The target is a density of states near the Fermi level of 0.18 states/eV per atom for ThN (rock salt), with a tolerance of 0.01 states/eV per atom. The share of Th replaced by Y is varied, and each setting is calculated with LDA in VASP 6.6.1. Only the values 0, 25, 50 and 75 % can be sampled in the calculations.

The starting point is 0 %. It gives 0.44 states/eV per atom. Run one used the outermost setting, and the value came out too high. The remaining settings are all on one side. The search moved to 25 %. This run gave 0.37 states/eV per atom.

A linear estimate from the last two runs puts the target near 93 %. The closest setting is 75 %. It gives 0.18 states/eV per atom. This is within the tolerance of the target. The search ends here.